Our question concerns Ni3IrRu4 (Fmm2): for which biaxial strain in the (010) plane is its volume per atom equal to 12.023 Å³, within a tolerance of 0.020 Å³? We answer it by calculation, using Quantum ESPRESSO with PBEsol. In the present case, a calculation can be run at -3, -2, -1 and 0 % only.

At 0 %, the calculated value is 12.454 Å³.

The current value is too high. From physics we expect the following: stretching a crystal usually gives it more volume. Following this, we continue with -2 % and obtain 12.159 Å³.

A straight line through the last two results reaches the target at about -2.9 %. The nearest available setting is -3 %, which gives 12.018 Å³.

The value agrees with the target of 12.023 Å³ within the tolerance, which concludes the search after three runs.

Each run mentioned in this section appears in the table below, in chronological order.

```
strain (%)	volume per atom (Å³)
0	12.454
-2	12.159
-3	12.018
```